The task is to find which of 11 crystals that contain selenium has a minimum direct gap of 1.031 eV, within 0.060 eV. The minimum direct gap is calculated for one candidate at a time with PBE in CP2K.

For each candidate, the formation energy from earlier calculations is given in the following table.

```
candidate    structure  formation energy (eV/atom)
Rb5NaSe3         P-62m                      −0.917
GePb4Te2Se3         Cm                      −0.414
BaPb3Se2S2        R-3m                      −0.903
Na3PSe4        P-42_1c                      −0.770
ZnCdTeSe          P3m1                      −0.546
Zn5Te3Se2          R3m                      −0.531
Pb2SeS            P3m1                      −0.471
Sc2SeO2         I4/mmm                      −2.884
Na3SrYSe4        P-43m                      −1.248
CdPb4Te2Se3         Cm                      −0.466
Ge3SnTe2SeS         Pm                      −0.230
```

Earlier results show that for crystals that contain selenium the minimum direct gap is mostly smaller when the formation energy is higher. The choice of candidates follows this trend.

1. The search begins with Sc2SeO2, which gives 1.960 eV.
2. As the result lies above the target, Rb5NaSe3 is chosen next for its higher formation energy of −0.917 eV/atom. It yields 1.034 eV.

This lies within the tolerance, which identifies this crystal as the one sought.